Calculations (r2SCAN, the unnamed code) are used to find at which share of In replaced by Al the band gap of GaIn3P4 (Pm) equals 1.548 eV, to within 0.030 eV. Runs are possible only at the following settings: 0, 33.3, 66.7 and 100 %.

Starting at 0 %, a value of 1.068 eV is found. 33.3 % was chosen next, because the first run, made at one end of the range, had given a value that was too low and left settings on only one side. It gave 1.561 eV.

This falls within the tolerance, so no further settings were tried. The interpolated setting for 1.548 eV is about 32.4 %.